**Search over pressure for a target mean nearest-neighbour distance in Al3Cu3Ir2 (P-6m2)**

The target is a mean nearest-neighbour distance of 2.435 Å ± 0.001 Å for Al3Cu3Ir2 (P-6m2). The pressure is varied, and each setting is evaluated with PET-OMAD-S in UPET 0.3.1. The runs are restricted to the settings 0, 2, 4 and 6 GPa.

The search was started at 4 GPa, where a value of 2.426 Å was obtained.

Because pressure usually brings the atoms closer together, a result that is too low indicates on which side the next setting lies. 2 GPa was therefore run, giving 2.435 Å.

With this result inside the tolerance, the search was concluded after two runs.